Calculations with r2SCAN, done in VASP 6.6.1, are used to find the biaxial strain in the (10-10) plane at which the in-plane stress of Ti4W5 (P-3m1) comes to 3.29 GPa, within a tolerance of 0.60 GPa. For reference, the available settings are -2, -1, +1 and +2 %, and no others.

The search starts at +2 %, with a result of 4.89 GPa. The value so far is too high. Since more stretching needs more tensile stress, the next run moves to -1 %, which gives -3.21 GPa. From the last two runs, a linear estimate gives roughly +1.4 %. The next run is at +1 %, the nearest available setting, with a result of 2.88 GPa. That is close enough to the target of 3.29 GPa, and the search stops here.

The table below lists every run described above, in the order in which they were made.

| strain (%) | in-plane stress (GPa) |
|---|---|
| 2 | 4.89 |
| -1 | -3.21 |
| 1 | 2.88 |